The question was which of 10 crystals that contain silicon had a band gap of 1.133 eV, within 0.200 eV. We calculated the band gap one candidate at a time, with r2SCAN in GPAW. The geometries came from an earlier relaxation with r2SCAN+D3(BJ).

The table below lists the known mean atomic mass of each candidate.

<table>
<tr><th>candidate</th><th>mean atomic mass (u)</th></tr>
<tr><td>SiH (P-3m1)</td><td>14.5</td></tr>
<tr><td>ZnSi2H6 (P2_1/c)</td><td>14.2</td></tr>
<tr><td>SiGeBi2Te6 (P31m)</td><td>128.4</td></tr>
<tr><td>SiBr3 (C2/m)</td><td>66.9</td></tr>
<tr><td>TiSiP2I2 (Pm)</td><td>65.3</td></tr>
<tr><td>SiBiTe3 (P-31m)</td><td>124.0</td></tr>
<tr><td>SiSnS4 (P3m1)</td><td>45.8</td></tr>
<tr><td>CuSiH12N2O6 (P-1)</td><td>10.4</td></tr>
<tr><td>ZrSiTe (P4/nmm)</td><td>82.3</td></tr>
<tr><td>Si2H2O3 (R-3)</td><td>15.2</td></tr>
</table>

The choice followed earlier results for crystals that contain silicon. In these, the band gap was mostly smaller where the mean atomic mass was higher. A first calculation on SiGeBi2Te6 gave a band gap of 0.777 eV. Below the target. A crystal with a lower mean atomic mass was needed. We took SiBiTe3 (124.0 u), which gave 0.962 eV. The crystal matched the target. We stopped here.